This section determines the pressure for which Zr3Al (Cu3Au type) has a phonon-limited resistivity at 300 K of 32.2 μΩ cm, with a tolerance of 0.3 μΩ cm. The calculations were done with the unnamed plane-wave code at the r2SCAN level. Runs are limited to 0, 2, 4, 6 and 8 GPa.

The search starts at 0 GPa, with a result of 36.4 μΩ cm.

Starting from an end setting gave a result that is too high. The search therefore proceeds in the one direction left open, to 2 GPa, where the result is 34.7 μΩ cm.

The last step went in the right direction but not far enough, so the next run is at 4 GPa. It gives 33.4 μΩ cm.

A straight line through the last two points meets the target at about 5.8 GPa, so the next run is at 6 GPa, the nearest available setting. It gives 32.1 μΩ cm.

The deviation from the target is within the tolerance, which ends the search.

The table below gives the complete sequence of runs.

```
pressure (GPa),resistivity from phonons at 300 K (μΩ cm)
0,36.4
2,34.7
4,33.4
6,32.1
```